At which thickness of a film with (10-10) faces does the surface energy of PdTe2 (CdI2 type) reach 0.37 J/m², within 0.01 J/m²? Calculations with PBE in VASP answer this. Calculations can be run at 7.1, 10.6, 14.1 and 17.6 Å and at no other settings.

A first run at 17.6 Å yields 0.40 J/m².

The value from the first run, made at an end of the range, is too high. The settings left all lie on one side. The next run uses 14.1 Å and yields 0.37 J/m². With this result inside the tolerance, the search for 0.37 J/m² is complete.